Sought is a crystal among 12 films with (10-10) faces whose surface energy lies within 0.080 J/m² of 2.769 J/m². Calculations use PET-OMat-S in UPET, one candidate after another. Known mean nearest-neighbour distances of the candidates, from earlier calculations, are listed below.

| candidate | crystal structure | film | mean nearest-neighbour distance (Å) |
|---|---|---|---|
| YMg2(10-10) | P6_3/mmc | 15.6 Å | 3.1221 |
| Hf3CN2(10-10) | P-3m1 | 8.4 Å | 2.1411 |
| ZrMn2(10-10) | P6_3/mmc | 8.4 Å | 2.5591 |
| Ti2O(10-10) | CdI2 type | 5.2 Å | 2.0365 |
| Ta2NbN3(10-10) | P-62m | 4.5 Å | 2.0002 |
| TiCrSb2(10-10) | P-3m1 | 14.0 Å | 2.7337 |
| AlSb(10-10) | wurtzite | 15.1 Å | 2.6724 |
| Zr2HfN3(10-10) | P-3m1 | 8.3 Å | 2.1476 |
| Zr2HfCN2(10-10) | P-3m1 | 5.6 Å | 2.1016 |
| Ta2NbP3(10-10) | P-62m | 19.7 Å | 2.5249 |
| CuSn(10-10) | NiAs type | 3.6 Å | 2.5808 |
| TiAgGe(10-10) | P-62m | 11.7 Å | 2.6162 |

Guide for the choice: in earlier results for films with (10-10) faces, the surface energy is mostly lower where the mean nearest-neighbour distance is larger.

Candidate one, Ta2NbP3(10-10), has a surface energy of 2.353 J/m². Too low. Next is Zr2HfN3(10-10), chosen for its smaller mean nearest-neighbour distance of 2.1476 Å, and it gives 2.292 J/m². This is a step in the wrong direction: Zr2HfN3(10-10) does not follow the rule of thumb, showing that mean nearest-neighbour distance is not the only factor. The search continues. Since the value is too low, the search moves to a smaller mean nearest-neighbour distance. The choice is Ta2NbN3(10-10) (2.0002 Å), which gives 2.777 J/m². This is the crystal that was looked for, so the search ends here.